The goal is a mean nearest-neighbour distance of 2.8512 Å, within 0.0009 Å, for Te (P3_121), and the setting we vary is the pressure. All runs use r2SCAN+D3(BJ) in VASP. Only the settings 0, 0.5, 1, 1.5 and 2 GPa are available for runs, so the search is limited to these.

The first run, at 1 GPa, gives 2.8632 Å. Because the result is too high and the trend is not yet known, a second calculation follows at 0.5 GPa, with 2.8581 Å. The linear estimate from the last two runs is about -0.18 GPa. The closest setting we can use is 0 GPa, which yields 2.8513 Å. With that, the result sits within the tolerance of the target, and the search closes after three runs.

Below, each run mentioned in the text appears once, in the same order as it was made.

| pressure (GPa) | mean nearest-neighbour distance (Å) |
|---|---|
| 1 | 2.8632 |
| 0.5 | 2.8581 |
| 0 | 2.8513 |